The question was at which pressure the Fermi velocity of Ru (hcp) reached 6.519 ×10⁵ m/s, within 0.020 ×10⁵ m/s. We answered it with WC calculations in SIESTA. The available settings were 0, 4, 8, 12 and 16 GPa. No others could be used.

First we tried 0 GPa. That gave 6.480 ×10⁵ m/s.

The first run sat at the edge of the available settings, and its value came out too low. That left one side to search. 4 GPa came next and gave 6.571 ×10⁵ m/s. Results for the neighbouring settings 0 GPa and 4 GPa bracketed the target of 6.519 ×10⁵ m/s. Neither was close enough. The best was 0 GPa, with 6.480 ×10⁵ m/s. A straight line between the two results hit the target at about 1.7 GPa. No setting was found.